**Finding the biaxial strain in the (110) plane that gives TiN (rock salt) the volume per atom we want**

For TiN (rock salt), we look for the biaxial strain in the (110) plane that brings the volume per atom to 9.030 Å³, within 0.020 Å³. Each run uses GFN1-xTB in tblite 0.8.0. The settings we can actually compute are -1.5, 0, +1.5 and +3 %, and that is the full list.

The first run, at +1.5 %, gives 9.332 Å³. Right now we are too high. Here the physics helps: stretching a crystal usually gives it more volume. That points us to -1.5 %, which gives 9.029 Å³. That falls inside the tolerance around the target, and we are done after two runs. Interpolating between our runs, exactly 9.030 Å³ lies at about -1.49 %.